Which of 9 crystals of space group Pmc2_1 has a bulk modulus of 51.47 GPa, within 1.00 GPa? The bulk modulus is calculated for one candidate at a time with PET-OMat-S+D3(BJ) in UPET 0.3.1. The table lists the volume per atom of every candidate, taken from earlier calculations.

\begin{tabular}{lr}
\hline
candidate & volume per atom (Å³) \\
\hline
Sb2SeSI2 & 29.9 \\
W2TeSe3 & 21.3 \\
W2TeS3 & 19.5 \\
SrCa2MgSi2 & 25.5 \\
Hg2SeS & 27.7 \\
SbAs3Se6 & 24.5 \\
GaInSb2 & 31.8 \\
Ti2NiPtSi2 & 13.6 \\
Bi2SeSCl2 & 26.8 \\
\hline
\end{tabular}

Among crystals of space group Pmc2_1, a larger volume per atom mostly goes with a lower bulk modulus, according to earlier results. The search uses this.

Run 1 is Bi2SeSCl2. Its bulk modulus is 23.42 GPa.

Too low. The next choice is SbAs3Se6, whose volume per atom is smaller at 24.5 Å³. It yields 27.26 GPa.

Since the value is below the target, a candidate with a smaller volume per atom follows: W2TeSe3, at 21.3 Å³. Result: 51.83 GPa.

This is the crystal that was looked for, after three runs.